Picking one crystal from crystals of two elements by its volume per atom

The question is which of 11 crystals of two elements reaches a volume per atom of 11.25 Å³, within 0.90 Å³. Candidates are calculated one after another using r2SCAN in VASP 6.6.1.

The mean atomic mass is already known for every candidate and is listed below.

| candidate | structure | mean atomic mass (u) |
|---|---|---|
| MgO | R3m | 20.2 |
| NiGe | R-3m | 65.7 |
| InAs | CsCl type | 94.9 |
| B6As | Pm-3m | 20.0 |
| TiH | P4_2/mmc | 24.4 |
| SnO2 | Pa-3 | 50.2 |
| ZrC | NiAs type | 51.6 |
| KSr | P4/nmm | 63.4 |
| AuBi | zinc blende | 203.0 |
| NaF | P6_3/mmc | 21.0 |
| NbP | P4/nmm | 61.9 |

For crystals of two elements, earlier calculations found a larger volume per atom mostly where the mean atomic mass is higher. The next candidate is picked on that basis.

1. The search begins with InAs, whose volume per atom is 22.16 Å³.
2. Since the value is too high, KSr is tried next for its lower mean atomic mass of 63.4 u. It gives 64.68 Å³.
3. Against the rule of thumb, KSr moved the result away from the target. So the mean atomic mass is not the only factor. Searching on. Since the value is too high, B6As is tried next for its lower mean atomic mass of 20.0 u. It gives 10.31 Å³.
4. A straight line through the last two results puts the target at a mean atomic mass of about 20.8 u. Of those left, NaF comes nearest (21.0 u) and gives 14.51 Å³.
5. That is too high, so the next candidate should have a lower mean atomic mass: MgO, with 20.2 u, which gives 11.82 Å³.

Found after five runs: this crystal is within the tolerance of the target value.